Pressure needed for a given density in MnNi2Ge (Heusler)

This entry records a search for the pressure at which MnNi2Ge (Heusler) attains a density of 8.885 g/cm³ to within 0.020 g/cm³, using PBEsol in GPAW. For this question the available runs cover 0, 2.5, 5, 7.5 and 10 GPa only.

At 10 GPa, the starting point, the calculation yields 9.097 g/cm³. So far the result is too high. It is known that pressure raises the density, so 5 GPa is the natural next step, and it gives 8.896 g/cm³. The result lies within the allowed deviation from the target, so the search ends after two runs.